Which of 11 crystals with the hcp structure has a longitudinal speed of sound of 5.9 km/s within 0.1 km/s? To answer this, the longitudinal speed of sound was calculated candidate by candidate using PBEsol in GPAW.

The table below lists the mean nearest-neighbour distance of each candidate as known from earlier calculations.

| candidate | mean nearest-neighbour distance (Å) |
|---|---|
| Be | 2.2134 |
| Au | 2.8772 |
| Sr | 4.1749 |
| Ni | 2.4495 |
| Ti | 2.8406 |
| Li | 3.0654 |
| Al | 2.8325 |
| Ag | 2.8659 |
| Cu | 2.5308 |
| Rb | 4.9256 |
| Pd | 2.7219 |

Earlier results for crystals with the hcp structure show that those with a larger mean nearest-neighbour distance mostly have a lower longitudinal speed of sound. This trend guided the choice of candidates.

First, Cu was calculated. The result is 5.1 km/s. The result is too low. The next candidate, Be, has a smaller mean nearest-neighbour distance (2.2134 Å) and gives 13.3 km/s. The linear estimate from the last two results is a mean nearest-neighbour distance of about 2.4998 Å. The closest remaining candidate is Ni, with 2.4495 Å, and it yields 6.1 km/s. The search was stopped after three runs. According to the results so far and the rule used to select candidates, the sought crystal should have a mean nearest-neighbour distance in the range 2.4495 Å to 2.5308 Å. No untried candidate lies in this range, and the closest value obtained was 6.1 km/s, for Ni.